### Finding the right minimum direct gap among crystals that contain selenium

Which of 9 crystals that contain selenium has a minimum direct gap of 0.40 eV, within 0.03 eV? We calculate the minimum direct gap with PBEsol+D3 in GPAW, one candidate at a time. We did not relax the structures with the same method. That step was done with PBE+D3(BJ).

Here is the mean atomic mass of each candidate. These values are already known.

```
candidate   structure  mean atomic mass (u)
BiSbTeSe2         R3m                 123.3
SnSeS          P6_3mc                  76.6
InBiSe3        P2_1/m                 112.1
Sb2TeSeS          R3m                  96.4
Al4Te2SeS        P3m1                  59.3
InSe             C2/m                  96.9
SnSeS            P2/m                  76.6
In6Te2Se3S         Cm                 101.1
GaInSe2          P3m1                  85.6
```

Earlier results give us a rule of thumb for crystals that contain selenium. When the mean atomic mass is higher, the minimum direct gap is mostly smaller. This guides which candidate we try. First candidate: InSe. Its minimum direct gap is 0.92 eV. Too high. The next candidate should have a higher mean atomic mass. We choose BiSbTeSe2, whose mean atomic mass is 123.3 u, and get 0.32 eV. This is too low, so we go to a crystal with a lower mean atomic mass. That is InBiSe3, with 112.1 u. Its result is 0.39 eV. That is close enough to 0.40 eV. This crystal is the one we wanted.